How the biaxial strain in the (110) plane controls the density of ReTe2 (Pa-3)

Using CHGNet 0.3.0 in the chgnet package, we look for the biaxial strain in the (110) plane that brings the density of ReTe2 (Pa-3) to 10.306 g/cm³, within 0.010 g/cm³. Now, runs can be done at -1.6, -0.8, 0, +0.8 and +1.6 %, but not at any other setting.

First we try +1.6 %. That gives 10.208 g/cm³. The value so far is too low, and since stretching a crystal usually lowers its density, the next setting to try is +0.8 %, which gives 10.278 g/cm³. Since the last step went the right way without reaching the target, 0 % is next, and it gives 10.344 g/cm³. The target of 10.306 g/cm³ lies between the results for the neighbouring settings 0 % and +0.8 %, and since there is nothing available between them and neither result is within the tolerance, no setting meets the target. The closest is +0.8 %, with 10.278 g/cm³. A straight line between the two would hit the target at about +0.46 %.